Among 14 point defects in crystals that contain ruthenium, we look for one with a defect formation energy of 0.7 eV, within 0.1 eV, calculating the defect formation energy with SevenNet-0 in SevenNet for one candidate at a time. Each candidate's maximum shift of a host atom is already available from earlier calculations, and we list these values here.

```
candidate    crystal structure                                                               defect  max. shift of a host atom (Å)
Al2NiRu                 P4/mmm  Ni vacancy, −3% biaxial strain in the (001) plane, cell of 31 atoms                           0.04
RuRe                      R-3m                                  Ru-on-Re antisite, cell of 32 atoms                           0.01
RuSi                     P2_13                                         Ru vacancy, cell of 31 atoms                           0.08
ThRu2B2                   Fddd                                         Th vacancy, cell of 29 atoms                           0.14
Pt4Ru                   I4/mmm                 Pt vacancy (next to 8 Pt and 4 Ru), cell of 24 atoms                           0.20
RuB2                      Pmmn                                     B interstitial, cell of 25 atoms                           0.14
ScRu                      R-3m  Ru vacancy, +2% biaxial strain in the (111) plane, cell of 31 atoms                           0.03
NiPd2RuGe2               P-4m2                                         Ge vacancy, cell of 23 atoms                           0.15
PtRu                    P4/mmm                                         Pt vacancy, cell of 31 atoms                           0.19
RuAs2                     Pnnm                                    As interstitial, cell of 25 atoms                           1.52
Al6Co3NiRu2               Pmmm     Al vacancy (next to 6 Al, 4 Co, 2 Ni and 2 Ru), cell of 23 atoms                           0.09
RhRu3                    P-6m2                  Rh-on-Ru antisite (next to 12 Ru), cell of 36 atoms                           0.06
RuO2                  P4_2/mnm                                          O vacancy, cell of 23 atoms                           0.21
NbRu3               Cu3Au type                                  Nb-on-Ru antisite, cell of 32 atoms                           0.14
```

Among point defects in crystals that contain ruthenium, a larger maximum shift of a host atom has mostly gone together with a higher defect formation energy in earlier results. This trend guides which candidate we try next.

First in line is the Ru-on-Re antisite in RuRe. Its defect formation energy is 0.2 eV. Since the value is too low, the next candidate should have a larger maximum shift of a host atom. We chose the Th vacancy in ThRu2B2, with 0.14 Å, and found 3.5 eV. From a linear estimate based on the last two results, the target corresponds to a maximum shift of a host atom near 0.03 Å. The closest remaining candidate is the Ru vacancy in ScRu (0.03 Å), which yields 0.3 eV. A linear estimate from the two latest results points to a maximum shift of a host atom around 0.04 Å, and the Ni vacancy in Al2NiRu (0.04 Å) is the nearest candidate still left. It gives 1.2 eV. None of the candidates left untried has a maximum shift of a host atom between 0.03 Å and 0.04 Å, which is where the results and the search rule place the crystal we want. We therefore close the search without a match. Of all the crystals computed, the Ru vacancy in ScRu came nearest, at 0.3 eV.